# Co3NiSi8 (C2/m): matching a target mean nearest-neighbour distance by varying the strain along [100] under uniaxial stress

The task was to set the strain along [100] under uniaxial stress so that Co3NiSi8 (C2/m) had a mean nearest-neighbour distance of 2.307 Å, within 0.001 Å. Calculations with PET-OMat-S in UPET answered it. The answer had to come from runs at -1, 0, +1 and +2 %. Those were the only settings allowed.

First we tried 0 %. That gave 2.313 Å.

The current value was too high. The next step followed from the fact that stretching a crystal usually moves its atoms apart. We chose -1 %. It gave 2.307 Å. This lay within the tolerance of the target, so we stopped.